In this example we want to find the biaxial strain in the (11-20) plane at which the volume per atom of GeSn (R-3m) comes to 29.84 Å³, within 0.08 Å³. We answer this with calculations using PET-OMat-S in UPET. Only -4.5, -3, -1.5 and 0 % are available as settings for the runs, and any answer must be chosen from among them.

We begin with a first run at 0 %, which gives 30.39 Å³. Since the result so far is too high and since stretching a crystal usually gives it more volume, the sensible next step is -3 %. Running it gives 29.26 Å³. Using a straight line through the last two points, we estimate that the target lies at about -1.5 %. The run at -1.5 %, the nearest available setting, yields 29.80 Å³. The result lies within the tolerance, which means the search is finished. Reaching 29.84 Å³ took three runs.